Which of 16 films with (110) faces has an electron affinity of 3.91 eV, to within 0.10 eV? We calculate the electron affinity one candidate at a time with PBE0@PBE in GPAW. We took the structures as relaxed with PBE and did not relax them again. Here are the band gaps of the candidates, from calculations done before.

| candidate | crystal structure | film | band gap (eV) |
|---|---|---|---|
| LiPS3(110) | C2/m | 16.9 Å | 3.84 |
| BN(110) | zinc blende | 7.7 Å | 4.60 |
| GaInN2(110) | I-42d | 3.4 Å | 3.06 |
| Na2LiGaAs2(110) | Cmce | 4.6 Å | 2.10 |
| Y2Si2O7(110) | C2/m | 16.3 Å | 6.66 |
| InP(110) | zinc blende | 4.2 Å | 3.18 |
| Ga5Sb3P2(110) | – | 11 Å, P at the surface | 1.30 |
| AlAs(110) | zinc blende | 8.1 Å | 2.45 |
| LiZnP(110) | half-Heusler | 10.2 Å | 2.64 |
| AgGaS2(110) | I-42d | 10.2 Å | 3.40 |
| ZnTe(110) | zinc blende | 6.6 Å | 3.15 |
| In3SbAs2(110) | – | 13 Å, Sb at the surface | 1.28 |
| SrCa2Br2F4(110) | – | 10 Å, Br at the surface | 6.21 |
| Rb2BrCl(110) | P4/mmm | 14.5 Å | 5.79 |
| ZnO(110) | zinc blende | 9.8 Å | 3.43 |
| AlP(110) | zinc blende | 5.8 Å | 1.76 |

Earlier results for films with (110) faces show that those with a larger band gap mostly have a smaller electron affinity. This guides the choice of candidates.

Our first choice is LiPS3(110), with a result of 3.68 eV. That falls short. A crystal with a smaller band gap is next, namely AgGaS2(110) at 3.40 eV, giving 3.78 eV. From the last two results, a linear estimate suggests a band gap of about 2.83 eV. We take LiZnP(110), the nearest remaining crystal at 2.64 eV, and get 2.40 eV. The rule of thumb fails for LiZnP(110), whose result lies further from the target. So the band gap is only part of the story, and we go on. Since the value is too low, we move to In3SbAs2(110), which has a smaller band gap (1.28 eV). The result is 3.91 eV. This crystal meets the target of 3.91 eV, so the search stops after four runs.